# ZrTiO4 (Pmn2_1): the biaxial strain in the (001) plane needed for a target volume per atom

Target: a volume per atom of 18.42 Å³, within 0.02 Å³, for ZrTiO4 (Pmn2_1). Setting varied: biaxial strain in the (001) plane. Method: PBEsol in GPAW. Calculations are available only at -2, -1, 0, +1 and +2 %.

Starting at 0 %, the value is 18.73 Å³.

So far the result is too high. Because stretching a crystal usually gives it more volume, the search moves to -2 %. The result there is 18.42 Å³. That result meets the target of 18.42 Å³ within the tolerance. The search stops after two runs.